**Search for the biaxial strain in its plane that gives NiO2 (single layer) a target band gap**

Target: a band gap of 1.28 eV for NiO2 (single layer), within 0.02 eV, reached by adjusting the biaxial strain in its plane. Each run is a WC calculation in SIESTA. Only the settings -1.5, 0, +1.5 and +3 % can be used for runs.

The search begins at 0 %, which gives 1.23 eV. This is too low. With one run, the direction is not yet known, so a second run is made at +1.5 %, giving 1.14 eV.

A linear estimate from the last two runs puts the target near -0.8 %. The closest setting available is -1.5 %, which gives 1.32 eV. The results of -1.5 % and 0 %, two neighbouring settings, lie on either side of 1.28 eV. Neither is within the tolerance, so no setting is found. The nearer result is that of -1.5 %, 1.32 eV. Interpolating linearly gives an estimate of about -0.8 %.